Reaching a set product of resistivity and mean free path in TiSi2 (Fddd) by varying the biaxial strain in the (001) plane

Goal: find the biaxial strain in the (001) plane at which TiSi2 (Fddd) has a product of resistivity and mean free path of 11.866 ×10⁻¹⁶ Ω m² (±0.050 ×10⁻¹⁶ Ω m²). All runs used PBEsol in the unnamed code. Runs are only available at -2, -1, 0, +1 and +2 %.

First run at 0 %, result 12.240 ×10⁻¹⁶ Ω m². That is too high, and one run doesn't tell which way to go, so I tried -2 %: 11.834 ×10⁻¹⁶ Ω m². That meets the target of 11.866 ×10⁻¹⁶ Ω m² within the tolerance, so no further runs are needed. Interpolated, the exact value 11.866 ×10⁻¹⁶ Ω m² falls at about -1.84 %.